Search over biaxial strain in the (0001) plane for a target density in CrAl5 (P6_322)

Our aim was to locate the biaxial strain in the (0001) plane at which CrAl5 (P6_322) has a density of 3.60 g/cm³, allowing a deviation of 0.01 g/cm³, and we did this through a series of MACE-MPA-0 calculations in MACE. The calculations could only be carried out at -1.5, -0.75, 0, +0.75 and +1.5 %, so the answer has to be read from these settings.

The search opened with a run at 0 %, which gave 3.53 g/cm³. The value obtained so far was too low, and since stretching a crystal usually lowers its density, the search moved to -0.75 %, which gave 3.56 g/cm³. Following a straight line through the previous two results, we expected to meet the target at about -1.75 %. The closest available setting, -1.5 %, gave 3.60 g/cm³. That is close enough to the target of 3.60 g/cm³, and no further runs were needed.

All of the runs described above appear in the next table, listed in the sequence in which they were made.

\begin{tabular}{lr}
\hline
strain (\%) & density (g/cm³) \\
\hline
0 & 3.53 \\
-0.75 & 3.56 \\
-1.5 & 3.60 \\
\hline
\end{tabular}